The task is to find, among 11 bismuth-doped crystals, one with a change in volume per atom of 4.857 % ± 0.200 %. Candidates are calculated one by one with MACE-MPA-0 in MACE.

Earlier calculations provide the distance to the site's neighbours of every candidate. The table shows them.

| candidate | crystal structure | defect | mean distance to neighbours (Å) |
|---|---|---|---|
| HgS | P3_221 | Bi-doped, cell of 24 atoms | 2.75 |
| Ge3N4 | P6_3/m | Bi-doped, cell of 28 atoms | 2.15 |
| HfVO4 | Pmn2_1 | Bi-doped, cell of 24 atoms | 2.32 |
| Sn2TeS3 | R-3m | Bi-doped, cell of 24 atoms | 3.04 |
| HfTeF2 | P4/mmm | Bi-doped, cell of 32 atoms | 2.32 |
| Si5Sn | I-4m2 | Bi-doped, cell of 30 atoms | 2.68 |
| Si5SnC6 | Cm | Bi-doped, cell of 48 atoms | 2.23 |
| LaYAl2O6 | R32 | Bi-doped, cell of 40 atoms | 2.36 |
| GeSnO4 | P-42_1m | Bi-doped, cell of 24 atoms | 2.18 |
| Nb2VCN2 | P-6m2 | Bi-doped, cell of 24 atoms | 2.34 |
| RuTeSe | Pmn2_1 | Bi-doped, cell of 24 atoms | 2.74 |

Among bismuth-doped crystals, those with a larger distance to the site's neighbours mostly have a smaller change in volume per atom. Earlier results show this. The search uses it.

1. The search starts with Bi-doped Si5SnC6, whose change in volume per atom is 0.997 %.
2. The result lies below the target. Next is Bi-doped Ge3N4, with a smaller distance to the site's neighbours of 2.15 Å. It gives 4.735 %.

Its value meets the target of 4.857 %. This is the crystal that was looked for.